For TiSi4C5 (R3m), the strain along [1-100] under uniaxial stress was sought at which the mean nearest-neighbour distance equals 1.8999 Å to within 0.0004 Å, using VASP with r2SCAN. No settings other than -1, 0, +1 and +2 % are accessible in the calculations.

The search was started at 0 %, where a value of 1.8986 Å was obtained. Because stretching a crystal usually moves its atoms apart, a result that is too low indicates on which side the next setting lies. +1 % was therefore run, giving 1.8999 Å. The target is thus reached at +1 %, with 1.8999 Å, after two runs.